Calculations with PBEsol in VASP 6.6.1 serve to find the biaxial strain in the (0001) plane that brings the density of Co3Sn2 (R-3m) to 8.97 g/cm³, to within 0.03 g/cm³. Calculations are available only at 0, +1.5, +3 and +4.5 %, so the answer must be chosen from these settings.

At 0 %, the starting point, the result is 9.37 g/cm³. It is known that stretching a crystal usually lowers its density. The present value is too high, so the search moves to +1.5 % and obtains 9.17 g/cm³.

A straight line through the two latest results gives about +3.0 % for the target. The nearest available setting, +3 %, yields 8.99 g/cm³. This agrees with the target of 8.97 g/cm³ within the tolerance, so the search ends after three runs.